**Finding the wanted band gap among crystals that contain aluminium**

We search 15 crystals that contain aluminium for a band gap of 1.42 eV, with a tolerance of 0.20 eV. Candidates are calculated one by one using HSE06 in VASP. The crystal structures were relaxed with r2SCAN before these calculations.

Each candidate's mean atomic mass is already available. The table lists it.

| candidate | structure | mean atomic mass (u) |
|---|---|---|
| AlGaIn8Sb10 | Cm | 111.64 |
| Al2In3AsN4 | R3m | 52.94 |
| SrAl2Bi2 | P6_3/mmc | 111.91 |
| Al4As2PN | Pmm2 | 37.84 |
| AlPt3 | Cu3Au type | 153.06 |
| SrZrAl2O6 | R32 | 32.88 |
| Al3In3Sb2N4 | P3m1 | 60.41 |
| Al2In4B2Sb7As | Amm2 | 91.38 |
| AlB3Sb2N2 | P3m1 | 41.37 |
| ZnAlGaO4 | Imma | 32.30 |
| Sc2AlGaN4 | Cm | 30.33 |
| V2AlGaO8 | P-1 | 27.22 |
| Al2GaAs3 | Imm2 | 58.08 |
| LaAlO3 | R-3c | 42.78 |
| Al3InSbN3 | Pm | 44.94 |

Among crystals that contain aluminium, a higher mean atomic mass has mostly gone with a smaller band gap in earlier results. The search uses this to choose candidates.

The first candidate is Al3InSbN3. Its band gap comes out as 0.00 eV. The result falls short of the target. We pick a crystal with a lower mean atomic mass, V2AlGaO8 at 27.22 u, and obtain 3.27 eV. Drawing a straight line through the last two results gives a mean atomic mass of about 37.25 u for the target. Next, then, is Al4As2PN (37.84 u), with 1.48 eV. This is the crystal the search was looking for.